This section determines the biaxial strain in the (001) plane required for LaCd2Ru2B (P4/mmm) to reach a volume per atom of 18.3 Å³ within 0.1 Å³. All runs were performed in VASP 6.6.1 at the PBEsol level. Only the settings 0, +1.5, +3 and +4.5 % can be used for the runs.

An initial calculation at 0 % resulted in 18.0 Å³. Because stretching a crystal usually gives it more volume, a result that is too low indicates on which side the next setting lies. +1.5 % was therefore run, giving 18.3 Å³. The target of 18.3 Å³ is thereby met within the tolerance, and the search was stopped.